# Pressure as a handle on the lattice parameter a of Ga2Tl2Se3S (P3m1)

Using PBE+D3(BJ) in VASP, we vary the pressure for Ga2Tl2Se3S (P3m1) until its lattice parameter a comes to 3.9028 Å, within 0.0020 Å. Only the settings 0, 0.5, 1 and 1.5 GPa are available for runs.

The search begins with a run at 0 GPa, which gives 3.9171 Å. So far the result is too high, and pressure usually shortens the lattice parameters. That points to 0.5 GPa as the next setting. It gives 3.9019 Å. This result is close enough to 3.9028 Å, so we stop here. By interpolation, the setting for exactly 3.9028 Å is about 0.470 GPa.